Which pressure gives Sc2AlGaO6 (Cm) a lattice parameter b of 3.1328 Å, to within 0.0030 Å? Runs with PBE in Quantum ESPRESSO 7.5 settle the question. For this task, you pick your runs from 0, 2.5, 5 and 7.5 GPa and from nothing else.

Run one uses 0 GPa and returns 3.2017 Å.

So far the result is too high. We know that pressure usually shortens the lattice parameters. This tells us which side to search, and the next run uses 5 GPa, which gives 3.1533 Å.

From a linear estimate, the target lies at about 7.1 GPa. You run the nearest setting, 7.5 GPa, which gives 3.1318 Å.

This lies within the tolerance, so the search stops.